Goal: a density of 9.55 g/cm³ (tolerance 0.05 g/cm³) for TaGeSnC (P3m1), by adjusting the pressure. Method: PBEsol in VASP. The available settings are limited to 0, 3, 6 and 12 GPa, and I have no runs at any other value.

At 0 GPa, the first result was 8.65 g/cm³. The last value was too low. Because pressure raises the density, I chose 6 GPa for the next run, and it gave 9.14 g/cm³. From a straight line through the last two runs I expected the target near 11.0 GPa. The run at 12 GPa, the nearest setting, gave 9.55 g/cm³. The result lies within the tolerance of the target, so no further runs are needed.